Our task is to locate the biaxial strain in the (001) plane that brings the mean nearest-neighbour distance of CaTiPb2O6 (P4mm) to 2.0807 Å, within 0.0006 Å, by means of r2SCAN calculations in VASP 6.6.1. Only the settings -0.75, 0, +0.75 and +1.5 % may be used for runs. Intermediate values are not accessible.

At 0 %, the initial run gives 2.0712 Å.

Because stretching a crystal usually moves its atoms apart, a result that is too low tells us on which side of the current setting to look. The next run uses +1.5 % and yields 2.0803 Å.

This value is close enough to 2.0807 Å, and the search is complete after two runs.